This section searches 13 crystals that contain cadmium for a volume per atom of 30.98 Å³ within 0.90 Å³, calculating one candidate at a time with PBEsol in Quantum ESPRESSO 7.5.

Known values of the mean atomic mass for the candidates are as follows.

```
candidate,structure,mean atomic mass (u)
MnCdSeS,R3m,69.59
Zn2CdSeS2,I-4m2,64.38
InCdPS,R3m,72.57
BeCdSn2As4,I-42m,82.32
CdHgAsBr,R3m,116.96
Al2Cd3HgPd2,Pm,100.58
MgSc6CdC2,Fm-3m,43.05
CdH2,rutile,38.14
BaCd,CsCl type,124.87
CdN2,Pna2_1,46.81
ZnCd3Se4,P3m1,89.81
CdSnSb2,P3m1,118.66
Cd2PCl,P3m1,72.81
```

Earlier results for crystals that contain cadmium show that those with a higher mean atomic mass mostly have a larger volume per atom. This guides the choice of the next candidate. The first calculation, for CdN2, yields a volume per atom of 11.90 Å³. Being below the target, the result points to a crystal with a higher mean atomic mass. For CdHgAsBr, with 116.96 u, the calculation gives 30.83 Å³. With this result the search among the crystals is complete, after two runs.